Finding the biaxial strain in the (100) plane at which ZrTiSi2 (P2_1/m) reaches a wanted volume per atom

The task is to find the biaxial strain in the (100) plane that brings the volume per atom of ZrTiSi2 (P2_1/m) to 16.294 Å³ within 0.020 Å³. I use PBE in VASP 6.6.1 for each run. Runs are only possible at -1, -0.5, 0, +0.5 and +1 %.

Starting at -1 %, I get 16.184 Å³. With the value too low, I use the fact that stretching a crystal usually gives it more volume and pick -0.5 % next. This gives 16.305 Å³. I am now within the tolerance of the target and stop after two runs.